For Al2PN (R3m) we search for the biaxial strain in the (0001) plane that gives a mean nearest-neighbour distance of 2.0109 Å within 0.0010 Å. Each run is a PBE+D3(BJ) calculation in CP2K. The setup allows runs at -2, -1, 0, +1 and +2 % and at nothing in between.

Starting point: +2 %, which gives 2.0377 Å. The current result is too high. It helps to recall that stretching a crystal usually moves its atoms apart. Following that, we moved to 0 %, with a result of 2.0245 Å. The linear estimate from the two latest results is about -2.1 %. At -2 %, the nearest available setting, the result is 2.0116 Å. That is within the tolerance, so the search ends here.